To find the biaxial strain in the (001) plane for which the band gap of AlInAsP (Pmm2) equals 1.63 eV within 0.01 eV, we run a series of LAK calculations in VASP. All calculations start from structures that had already been relaxed with PBEsol. Runs can be carried out at -3, -2, -1 and 0 % but not in between or beyond these settings.

The first run, at 0 %, gives 1.82 eV.

Next came -1 %, which gave 1.73 eV. It was chosen because the first run, made at the outermost setting, had produced a value that was too high, leaving only the settings on one side.

A linear estimate from the last two results puts the target near -2.1 %. We therefore run at -2 %, the closest available setting, and obtain 1.63 eV.

That is within the tolerance, so the search stops here.